For ZrHfSe4 (Pc), the question is at which biaxial strain in the (010) plane the density reaches 6.763 g/cm³, within 0.020 g/cm³. Calculations with PET-OMat-S in UPET answer it one run at a time. It helps to keep in mind that the calculations cover just -2, -1, 0, +1 and +2 %, and nothing beyond these settings.

Starting at +1 %, the calculation returns 6.841 g/cm³.
The value so far is too high. Since stretching a crystal usually lowers its density, the next setting to try is +2 %, on the side this points to. It gives 6.751 g/cm³.
This result is within the tolerance, which brings the search to an end.